Identifying one of the films that contain iron with a specified density of states near the Fermi level

Among 8 films that contain iron, a crystal with a density of states near the Fermi level of 1.222 states/eV per atom is sought, within a tolerance of 0.020 states/eV per atom. Each candidate is calculated in turn, with PBE in GPAW 26.7.0.

The table below lists the mean nearest-neighbour distance of the candidates, taken from previous calculations.

```
candidate,crystal structure,film,mean nearest-neighbour distance (Å)
Fe3Pd(111),Cu3Au type,8.6 Å,2.59
AlFeCo2(110),P4/mmm,4.0 Å,2.40
FeAuSe2(11-20),R3m,4.1 Å,2.43
CrFeBP(100),Pmn2_1,5.1 Å,2.12
FeCo(100),C2/m,16.9 Å,2.42
FeBC(10-10),P6_3mc,4.7 Å,1.69
Fe2SiGe(100),P2_1,4.6 Å,2.35
FeMo2As3(001),–,"10 Å, Fe at the surface",2.45
```

Previous results for films that contain iron point to a common tendency, namely that a larger mean nearest-neighbour distance mostly accompanies a higher density of states near the Fermi level. This informs the choice.

Starting with AlFeCo2(110), the result was 1.182 states/eV per atom. Too low. Following the rule of thumb, FeMo2As3(001) was chosen next for its larger mean nearest-neighbour distance of 2.45 Å, and it gave 0.801 states/eV per atom. For FeMo2As3(001), the result moved in the wrong direction. This shows that the mean nearest-neighbour distance is not all that matters. The search continues with the remaining candidates. As the value is too low, the search moved to a larger mean nearest-neighbour distance, choosing Fe3Pd(111) (2.59 Å). The calculation gave 1.222 states/eV per atom. The result matches the target of 1.222 states/eV per atom, so this is the crystal that was looked for. The search took three runs.